Search among films with (10-10) faces for a crystal with a specified surface energy

We searched 13 films with (10-10) faces for a crystal whose surface energy equals 2.064 J/m² to within 0.070 J/m², calculating one candidate at a time with PBE in SIESTA.

Previously calculated values of the mean nearest-neighbour distance for the candidates are summarised below.

| candidate | crystal structure | film | mean nearest-neighbour distance (Å) |
|---|---|---|---|
| AlP(10-10) | wurtzite | 16.8 Å | 2.3661 |
| LiTiS2(10-10) | P-3m1 | 5.9 Å | 2.4312 |
| AuSn(10-10) | NiAs type | 11.5 Å | 2.8500 |
| ZnO(10-10) | wurtzite | 14.2 Å | 1.9571 |
| AlN(10-10) | wurtzite | 8.1 Å | 1.8381 |
| Ag2O(10-10) | CdI2 type | 11.1 Å | 2.2661 |
| YF3(10-10) | P-3m1 | 13.6 Å | 2.2254 |
| MgS(10-10) | P6_3mc | 10.5 Å | 2.4000 |
| GaN(10-10) | wurtzite | 11.2 Å | 1.9207 |
| PdSb(10-10) | NiAs type | 14.3 Å | 2.7547 |
| ZnTe(10-10) | wurtzite | 7.5 Å | 2.6420 |
| ZnAu(10-10) | NiAs type | 10.5 Å | 2.6198 |
| ZrN(10-10) | NiAs type | 8.2 Å | 2.2470 |

Among films with (10-10) faces, earlier results showed that the surface energy was mostly lower where the mean nearest-neighbour distance was larger, and candidates were chosen accordingly.

For YF3(10-10), the first crystal calculated, the result was 0.352 J/m². The next candidate, AlN(10-10), was chosen for its smaller mean nearest-neighbour distance of 1.8381 Å, because the previous value was too low. It gave 2.324 J/m². A straight line through the last two results placed the target at a mean nearest-neighbour distance of about 1.8892 Å. Of the remaining candidates, GaN(10-10) came closest (1.9207 Å) and gave 1.643 J/m². The search ended without a match. From the results obtained and the rule that guided the search, the mean nearest-neighbour distance of the wanted crystal was expected to lie between 1.8381 Å and 1.9207 Å, but none of the untried candidates fell in that range. The closest result was that of AlN(10-10), at 2.324 J/m².